Which of 8 crystals of 5 elements has a transverse speed of sound of 1.664 km/s, within 0.080 km/s? The transverse speed of sound is determined for one candidate at a time with SIESTA using LDA. The table below lists the mean nearest-neighbour distance of each candidate, taken from earlier calculations.

| candidate | mean nearest-neighbour distance (Å) |
|---|---|
| Mg3CdTe2SeS (Pmm2) | 2.5833 |
| CdCuAgGeTe4 (I-4) | 2.6017 |
| Mg2ZnHgTe3S (Pmm2) | 2.5730 |
| BaSrScTaO6 (F-43m) | 2.1541 |
| NaLiTaNbO6 (R3) | 1.9636 |
| AlCdAgHgTe4 (I-4) | 2.6798 |
| LiTaNbAgO6 (R3) | 1.9721 |
| ZnAlCdAgS4 (I-4) | 2.3238 |

Earlier results for crystals of 5 elements show that those with a larger mean nearest-neighbour distance mostly have a lower transverse speed of sound, and this trend guided the choice of candidates.

AlCdAgHgTe4 is taken as the first candidate and yields 1.571 km/s.

The value lies below the target, which points to a candidate whose mean nearest-neighbour distance is smaller. For CdCuAgGeTe4, with 2.6017 Å, the result is 1.655 km/s.

The calculation for CdCuAgGeTe4 gives 1.655 km/s, which meets the target, so two runs suffice.